### The lattice parameter c of crystals of space group P4/mmm that contain nitrogen and the choice of a suitable crystal

Among 9 crystals of space group P4/mmm that contain nitrogen, one is sought whose lattice parameter c equals 5.134 Å within 0.030 Å. The candidates are calculated one after the other with PET-MAD-S 1.6+D3(BJ) in UPET 0.3.1.

For each candidate, the already known mean atomic mass is listed below.

```
candidate	mean atomic mass (u)
ScGaN2	36
SrCa2SbN	61
SrCa2AsN	51
RbN3	32
GaAlN2	31
InAlN2	42
SrCa2PN	43
ScAlN2	25
YAlN2	36
```

The choice is guided by earlier results for crystals of space group P4/mmm that contain nitrogen: where the mean atomic mass is higher, the lattice parameter c is mostly larger as well.

For YAlN2, the first candidate, the calculation gives 4.560 Å. The value is too low. Taking SrCa2AsN next, whose mean atomic mass is 51 u and thus higher, gives 5.031 Å. Since the value is too low, a candidate with a higher mean atomic mass is chosen, namely SrCa2SbN (61 u). The calculation gives 5.115 Å. As this agrees with the target value of 5.134 Å within the tolerance, this crystal is the one sought.